We look for the biaxial strain in the (0001) plane that brings the mean nearest-neighbour distance of MnCr2Sb3 (P-3m1) to 2.724 Å, allowing a deviation of 0.001 Å. Each run uses SevenNet-l3i5 in SevenNet. Only the settings -0.5, 0, +0.5 and +1 % are available for the runs, so the answer has to be one of these.

Starting at 0 %, we obtain 2.732 Å. It is known that stretching a crystal usually moves its atoms apart. Since the value so far is too high, this points the search toward -0.5 %, and that setting gives 2.724 Å. This meets the target of 2.724 Å within the tolerance, and the search ends.